Which of 8 crystals of space group Pm-3m that contain boron has a lattice parameter a of 4.1638 Å, within 0.0200 Å? To find out, I calculated the lattice parameter a of the candidates one at a time with optB88-vdW in CP2K. Each candidate's mean atomic mass, known in advance, is given below:

| candidate | mean atomic mass (u) |
|---|---|
| Sc3InB | 52.1 |
| SrB6 | 21.8 |
| BaB6 | 28.9 |
| Sc3SnB | 52.9 |
| YB6 | 22.0 |
| Sc3PbB | 70.6 |
| Sc3TlB | 70.0 |
| LaB6 | 29.1 |

For crystals of space group Pm-3m that contain boron, earlier results indicate that the lattice parameter a is mostly larger where the mean atomic mass is higher. The choice of candidates followed this.

1. The search began with Sc3PbB, which gave 4.6741 Å.
2. This value is too high. A lower mean atomic mass was called for, so I chose LaB6, at 29.1 u, which gave 4.1605 Å.

The search can stop here, as this crystal matches the target value, 4.1638 Å.